Target: lattice parameter a of ZrSiS4 (I4_1/amd) equal to 8.29 Å (tolerance 0.01 Å). Varied: pressure. Method: r2SCAN, VASP 6.6.1. Calculations are available only at 0, 1, 2 and 4 GPa.

The search starts at 0 GPa, which gives 8.32 Å.

Value so far: too high. Physically, pressure usually shortens the lattice parameters. The search therefore moves to 1 GPa, with the result 8.28 Å.

That lies within the tolerance, so no further runs are made.

An exact value of 8.29 Å corresponds, by interpolation, to about 0.75 GPa.